This workflow searches 11 crystals of space group C2/m for one whose minimum direct gap equals 3.66 eV to within 0.20 eV, calculating candidates one after another with r2SCAN in the unnamed code.

The table below lists the mean nearest-neighbour distance of each candidate, as known from earlier calculations.

```
candidate  mean nearest-neighbour distance (Å)
Sr4RhSbO8                                 2.12
Li2AlGaO4                                 1.97
Sc3Al2N5                                  2.08
Sn2Te5                                    2.88
InAlN2                                    2.10
SnPb3Te4                                  3.22
MgSiO3                                    1.70
Mg2ZnC3N6                                 1.47
NaAu7O4                                   2.04
SiGeSn                                    2.47
BaSnP2O8                                  1.68
```

Since, among crystals of space group C2/m, the minimum direct gap has mostly been smaller where the mean nearest-neighbour distance is larger, the workflow takes this into account when choosing the next candidate.

The search starts with Sn2Te5, and the calculation gives 0.70 eV.

The result falls short of the target, so the search moves to Sr4RhSbO8, whose mean nearest-neighbour distance of 2.12 Å is smaller. It gives 1.13 eV.

Since the result lies below the target, a crystal with a smaller mean nearest-neighbour distance is taken next: Mg2ZnC3N6, at 1.47 Å, which gives 3.71 eV.

This crystal is therefore the one the search was looking for, and the search ends after three runs.